## The mean nearest-neighbour distance of IrWMoO9 (P4mm) as a function of pressure

Using PBEsol in VASP 6.6.1, we search for the pressure that gives IrWMoO9 (P4mm) a mean nearest-neighbour distance of 1.873 Å, within 0.001 Å. Calculations were possible only at 0, 3, 6 and 12 GPa.

The search begins at 3 GPa, with a result of 1.880 Å. The value so far is too high. Since pressure usually brings the atoms closer together, the next setting should lie on the side that corrects this, so we try 12 GPa, which gives 1.859 Å. From the last two runs, a linear estimate gives about 6.0 GPa. We take the nearest available setting, 6 GPa, and obtain 1.872 Å. With this result inside the tolerance, we can stop the search.